**Adjusting the mean nearest-neighbour distance of Al4GaAs5 (R3m) by varying the biaxial strain in the (11-20) plane**

To determine the biaxial strain in the (11-20) plane at which Al4GaAs5 (R3m) attains a mean nearest-neighbour distance of 2.442 Å, within 0.001 Å, a series of PBEsol calculations was carried out in VASP. Calculations are available only at -1, -0.5, 0, +0.5 and +1 %, so the search is confined to these settings.

The value obtained at +1 %, the starting point, is 2.465 Å. It is known that stretching a crystal usually moves its atoms apart. As the result so far was too high, the search continued with +0.5 %, yielding 2.461 Å. The last step went in the right direction but not far enough, so the next calculation is made further on, at 0 %. It gives 2.458 Å. Continuing in the same direction, the calculation at −0.5 % gives 2.449 Å. A straight line through the last two results reaches the target at about −0.89 %. The nearest available setting is −1 %, which gives 2.442 Å. That result falls within the tolerance, which brought the search to an end.